At what pressure does the lattice parameter a of Sc2TaVAl2As2 (Pm) come to 5.1663 Å within 0.0040 Å? I determined this with MACE-MPA-0 calculations in MACE. The available runs cover 0, 1.5, 3 and 6 GPa and nothing in between.

I start at 0 GPa and get 5.2440 Å. With the value too high, I used what is known from physics: pressure usually shortens the lattice parameters. That pointed me to 3 GPa, and the run gave 5.2022 Å. By a linear estimate from the last two runs, the target lies near 5.6 GPa. I run the closest available setting, 6 GPa, and get 5.1679 Å. This result meets the target within the tolerance, and three runs were enough.

Each run discussed in this entry appears in the following table, in the order it was made.

| pressure (GPa) | a (Å) |
|---|---|
| 0 | 5.2440 |
| 3 | 5.2022 |
| 6 | 5.1679 |